We want a density of 8.77 g/cm³ for Co3SnC (Pm-3m), within 0.02 g/cm³. The setting to change is the biaxial strain in the (001) plane. All runs are PET-OMat-S calculations in UPET 0.3.1. The available settings are -2.4, -1.2, 0, +1.2 and +2.4 %. Runs at any other setting are not possible.

We begin with 0 % and obtain 9.02 g/cm³. From physics we know that stretching a crystal usually lowers its density. The current value is too high, so we move to +1.2 %. The result is 8.90 g/cm³. Fit a straight line to the last two points. It predicts the target at about +2.5 %. So we try +2.4 %, which gives 8.78 g/cm³. The value matches 8.77 g/cm³ within the tolerance, and no further run is needed.